Among 12 sheets that contain gallium, we looked for a crystal whose ionisation energy came to 6.43 eV, to within 0.04 eV, running HSE06@PBE in GPAW for one candidate at a time. All the crystal structures had been relaxed beforehand with r2SCAN+D3(BJ), and those were the structures the calculations used.

Here is the band gap for each candidate, as known from earlier calculations.

```
candidate	form	band gap (eV)
GaS	turned 180°, S over a hollow	2.887
GaTeCl	2 layers	3.085
GaIn3Te4	single layer	2.006
GaIn2Se3	2 layers	1.876
Ga2SeS	single layer	3.113
Ga5InTe6	2 layers	1.872
Ga2In4TeSe5	single layer	1.834
AlGaTe2	2 layers	1.981
Ga4TeSe3	2 layers	2.019
Ga3InSe4	2 layers	2.060
GaSe	4 layers	1.984
Ga3In3Se4S2	single layer	2.419
```

Earlier results for sheets that contain gallium showed that those with a larger band gap mostly had a higher ionisation energy. We used that to guide the choice.

Our first calculation was for Ga4TeSe3 and gave an ionisation energy of 5.81 eV. The value was too low. Next came Ga3In3Se4S2, a crystal with a larger band gap (2.419 eV), and it gave 6.33 eV. With the result below the target, we chose GaS, which had a larger band gap at 2.887 eV, and got 6.42 eV. So this was the crystal we had been looking for.